The aim is to find which of 16 crystals that contain indium has a mean nearest-neighbour distance of 2.780 Å within 0.040 Å. Calculations with PET-MAD-S 1.6 in UPET treat the candidates one after the other. The following table gives the known mean atomic mass of each candidate.

```
candidate,mean atomic mass (u)
Ga2InP3 (Cmc2_1),57.86
AlIn5P2N4 (Cm),59.92
Ga5In3P8 (P3m1),58.80
In2Te3 (P6_1),122.49
MgIn2SnAs4 (I-42m),84.04
In4Sb3As (P-4m2),112.44
In2B (Pnnm),80.15
In2CN (P4/mmm),63.91
YAl2InN4 (I-4),39.21
InAuSn (R-3m),143.50
In4CuAu (I422),119.97
Sc3InB2N6 (C2),29.61
InCuAu (Cmcm),125.11
ScInN2 (I4_1/amd),46.95
Mg5AlIn (C2/m),37.62
SrIn2 (P6_3/mmc),105.75
```

For crystals that contain indium, a higher mean atomic mass mostly goes with a larger mean nearest-neighbour distance in earlier results. We use this trend to choose the next candidate.

We start with InAuSn and obtain a mean nearest-neighbour distance of 2.865 Å.

A lower mean atomic mass should lower the result, so we calculate In2Te3, with 122.49 u, and find 2.796 Å.

This crystal is therefore the one we look for, and the search ends.